Sought: the pressure at which the lattice parameter c of GaSbTeSe2 (R3m) reaches 55.3552 Å, within 0.2000 Å. This is answered by calculations with rev-vdW-DF2 in VASP. Only the settings 0, 2, 4 and 8 GPa can be used for runs.

A first run at 0 GPa gives 56.6274 Å. The value so far is too high. Since pressure usually shortens the lattice parameters, 4 GPa was run next. It gave 54.5295 Å.

The last two runs, joined by a straight line, point to about 2.4 GPa. At 2 GPa, the nearest available, 55.3077 Å is obtained. With this, the target of 55.3552 Å is matched within the tolerance. The search ends here.